# Biaxial strain in the (001) plane required for a given density of ErNbO4 (I-4m2)

At what biaxial strain in the (001) plane does ErNbO4 (I-4m2) have a density of 5.86 g/cm³, within 0.01 g/cm³? Calculations with SevenNet-0 in SevenNet 0.13.0 answer this. Calculations are available only at the following settings: 0, +1.5, +3 and +4.5 %.

At 0 %, the starting point, the result is 5.99 g/cm³.

It is known that stretching a crystal usually lowers its density. With the current value too high, the next run uses +3 % and yields 5.86 g/cm³. That result meets the target of 5.86 g/cm³ within the tolerance, so no further runs are needed.